### Which biaxial strain in the (110) plane puts the volume per atom of Ba2ZrSnO6 (P4/mmm) where we want it

At what biaxial strain in the (110) plane does Ba2ZrSnO6 (P4/mmm) reach a volume per atom of 14.77 Å³, to within 0.05 Å³? Calculations with SevenNet-0 in SevenNet can settle this. The choice is limited to -2.4, -1.2, 0, +1.2 and +2.4 %, so any answer has to be one of those.

A first calculation at -2.4 % comes out at 14.57 Å³. The value so far is too low. Since stretching a crystal usually gives it more volume, the next setting to try is 0 %, and that gives 15.04 Å³. A straight line through the last two runs reaches the target at about -1.4 %. The nearest available setting is -1.2 %, which gives 14.80 Å³. That is within the tolerance, so the search stops here.

Here is the full list of runs, in the order I ran them:

```
strain (%)  volume per atom (Å³)
-2.4                       14.57
0                          15.04
-1.2                       14.80
```